The lattice parameter a of Zr2CS (P6_3/mmc) is to be brought to 3.341 Å, within 0.002 Å, by choosing the pressure. The calculations use VASP with PBEsol. Calculations can be done at 0, 2.5, 5 and 7.5 GPa and at no other setting.

The search begins at 0 GPa, with a result of 3.388 Å. It is known that pressure usually shortens the lattice parameters. With the current value too high, the search continues at 5 GPa, which yields 3.356 Å. A straight line through the two latest results crosses the target near 7.3 GPa. The closest available setting is 7.5 GPa, and it yields 3.342 Å. This is within the tolerance, and the search ends.